Among 14 crystals of four elements, we seek a crystal whose formation energy equals −3.12 eV/atom to within 0.10 eV/atom. Candidates are calculated one after the other with vdW-DF-cx, using SIESTA.

Values of the volume per atom are available for every candidate from prior calculations. They are given in the table.

| candidate | volume per atom (Å³) |
|---|---|
| ZrBN2Cl (I-4m2) | 13.67 |
| HfMnBr2O2 (Pmm2) | 20.17 |
| LiTaCu2S4 (P-42m) | 22.47 |
| Mg2Zn3Te4Se (R3m) | 29.07 |
| ZnAg2SnS4 (I-4) | 22.79 |
| LiLa4AuO8 (Cmmm) | 13.85 |
| Al2In2SbP3 (Amm2) | 25.40 |
| GaInBiCl (P6_3mc) | 32.37 |
| Ba2LaRuO6 (P-1) | 15.58 |
| Mo3Sn2Pb2C3 (P3m1) | 19.29 |
| CsYHgS3 (Cmcm) | 27.51 |
| In4SbAs2P (R3m) | 29.90 |
| BaSrNb2O6 (Fm-3m) | 13.43 |
| ZrTi3N4Cl4 (Cmm2) | 17.45 |

Among crystals of four elements, a larger volume per atom has mostly gone with a higher formation energy in earlier results, and the choice is made accordingly.

The first calculation, for GaInBiCl, yields a formation energy of −0.34 eV/atom. Since the value is too high, the search moves to a smaller volume per atom and takes Ba2LaRuO6 (15.58 Å³), which yields −2.67 eV/atom. The value lies above the target. Choosing a smaller volume per atom, the next candidate is BaSrNb2O6 at 13.43 Å³, giving −3.18 eV/atom. With this result the search among the crystals is complete, after three runs.